I looked for a crystal with an ionisation energy of 5.1 eV, within 0.1 eV, among 13 films with (10-10) faces, working through them one at a time with r2SCAN in the unnamed code.

From earlier calculations, the band gap of each candidate is already known, as the table below shows.

| candidate | crystal structure | film | band gap (eV) |
|---|---|---|---|
| AlInCu2O4(10-10) | P-3m1 | 5.3 Å | 0.88 |
| SiC(10-10) | P6_3mc | 10.7 Å, H-capped | 2.95 |
| MgZn2Cd3O6(10-10) | P31m | 10.1 Å | 1.31 |
| Ge3Sn(10-10) | P-3m1 | 14.4 Å, H-capped | 0.37 |
| Ga2InP3(10-10) | P6_3mc | 10.2 Å | 1.35 |
| Mg2SnS3(10-10) | P-3m1 | 6.6 Å | 2.62 |
| BaNaP(10-10) | P-62m | 20.4 Å | 0.86 |
| ZrHfC2(10-10) | R-3m | 3.8 Å | 0.56 |
| H4NF(10-10) | P6_3mc | 7.5 Å | 6.41 |
| Zn2CdSe3(10-10) | P6_3mc | 10.6 Å | 1.78 |
| AcN(10-10) | wurtzite | 11.0 Å | 0.28 |
| MgTe(10-10) | – | 7 Å, Te at the surface | 2.02 |
| In6PN5(10-10) | P31m | 5.5 Å | 0.90 |

In earlier results for films with (10-10) faces, the ones with a larger band gap mostly have a higher ionisation energy too, so I picked candidates with that in mind. My first choice was H4NF(10-10), and its ionisation energy turned out to be 7.1 eV. That is too high, so next I took a crystal with a smaller band gap: SiC(10-10), whose band gap is 2.95 eV. It gave 5.2 eV. That makes this crystal the one being looked for, and the search stops here.